At what biaxial strain in the (010) plane does MnFe2 (Fmmm) reach a density of 7.675 g/cm³, to within 0.010 g/cm³? To find out, we run MEAM calculations in LAMMPS 22 Jul 2025 at several settings. Only the following settings are available for runs: -1.6, -0.8, 0 and +0.8 %.

Running at 0 % first, we obtain 7.757 g/cm³. So far the value is too high, and stretching a crystal usually lowers its density. That points to +0.8 % as the next setting, and it gives 7.680 g/cm³. That is close enough to 7.675 g/cm³, and the search ends after two runs.